The goal is a volume per atom of 21.522 Å³ for GeSn2C (P-4m2), within 0.070 Å³. We vary the pressure and calculate each setting with PBE+D3(BJ)+SOC in VASP. The workflow accepts only 0, 2, 4 and 6 GPa as settings, so the answer has to come from this list.

We start at 0 GPa and get 22.042 Å³.

So far the result is too high. We know that pressure lowers the volume per atom, so the next run uses 2 GPa and gives 21.494 Å³.

The result falls within the tolerance, and we stop after two runs.